**Finding a crystal with a given minimum direct gap among crystals with the spinel structure**

The search ran over 12 crystals with the spinel structure, looking for a minimum direct gap of 1.570 eV within 0.200 eV. Candidates were calculated one after another with HSE06@PBE in GPAW. All the crystal structures had been relaxed beforehand with PBEsol, and those were the structures the calculations used.

What we knew going in was the mean atomic mass of each candidate, shown below.

```
candidate	mean atomic mass (u)
ZnAl2O4	26.2
Lu2CdSe4	111.2
Mg2SiO4	20.1
Rb2MoO4	47.3
CaAl2S4	31.8
Na2WO4	42.0
Lu2CdS4	84.4
Li2MoO4	24.8
K2MoO4	34.0
Ga2CdO4	45.1
Y2ZnSe4	79.9
MgAl2S4	29.5
```

We relied on a trend from earlier results for crystals with the spinel structure: a higher mean atomic mass mostly came with a smaller minimum direct gap.

The first candidate was MgAl2S4, and its minimum direct gap came out as 3.512 eV.

To bring the value down, the next pick had a higher mean atomic mass. It was Rb2MoO4, whose mean atomic mass was 47.3 u, and the result was 6.455 eV.

Rb2MoO4 broke the rule of thumb and moved away from the target, so more than mean atomic mass was at play. The search went on. With the result above the target, we chose Lu2CdSe4, which had a higher mean atomic mass at 111.2 u, and got 1.477 eV.

So this was the crystal we had been looking for.